At which pressure does the minimum direct gap of MgZnO2 (P3m1) come to 1.87 eV? We accept results within 0.02 eV. The calculations use LDA in Quantum ESPRESSO. Before these calculations, the structures had been relaxed with a different method, PBEsol. Only the following settings are possible for the runs: 0, 2.5, 5 and 10 GPa.

We start at 0 GPa. The result is 1.75 eV.

The search started at one end of the range, and the result was too low. That leaves only the settings on one side. I chose 2.5 GPa for the next run. The result was 1.80 eV.

A linear estimate from the last two runs gives about 6.0 GPa. The closest setting we have is 5 GPa. The run there gives 1.84 eV.

The direction was right, but the step was too small. A run at 10 GPa, further along, gives 1.93 eV.

5 GPa and 10 GPa are neighbouring settings. Their results enclose the target of 1.87 eV. Still, both miss the tolerance. The nearer result is for 5 GPa, at 1.84 eV. A straight line between them meets the target at about 6.7 GPa.